Among 13 crystals of two elements, the aim was a linear thermal expansion coefficient at 300 K of 7 ×10⁻⁶/K to within 1 ×10⁻⁶/K. Each candidate was calculated in turn with PBEsol in Quantum ESPRESSO 7.5. Values of shear modulus for all candidates were already available from earlier calculations:

| candidate | structure | shear modulus (GPa) |
|---|---|---|
| Nb3Ir | Pm-3n | 108.18 |
| Al2Se3 | R-3c | 41.42 |
| NiH | rock salt | 78.25 |
| ZrB2 | P6/mmm | 243.31 |
| CaHg | CsCl type | 23.79 |
| Al3Ag | P-6m2 | 35.44 |
| VAl3 | I4/mmm | 105.35 |
| Al3Cu | Cu3Au type | 39.51 |
| RbO | Immm | 10.88 |
| SrH2 | fluorite | 25.61 |
| PdGe2 | fluorite | 8.26 |
| HfAl3 | Cu3Au type | 68.66 |
| SiGe | P-3m1 | 53.03 |

The choice was guided by earlier results for crystals of two elements: a higher shear modulus mostly went with a smaller linear thermal expansion coefficient at 300 K.

The first candidate was Al3Ag, with a linear thermal expansion coefficient at 300 K of 19 ×10⁻⁶/K. Since the result was too high, we chose Nb3Ir, with a higher shear modulus of 108.18 GPa. It gave 5 ×10⁻⁶/K. A straight line through the last two results put the target at a shear modulus of about 97.79 GPa. Of those left, VAl3 came nearest, at 105.35 GPa, and gave 10 ×10⁻⁶/K. The results from three runs and the search rule narrowed the shear modulus of the wanted crystal to between 105.35 GPa and 108.18 GPa. No untried candidate fell inside those bounds, so the search ended without a find. The closest value obtained was 5 ×10⁻⁶/K, for Nb3Ir.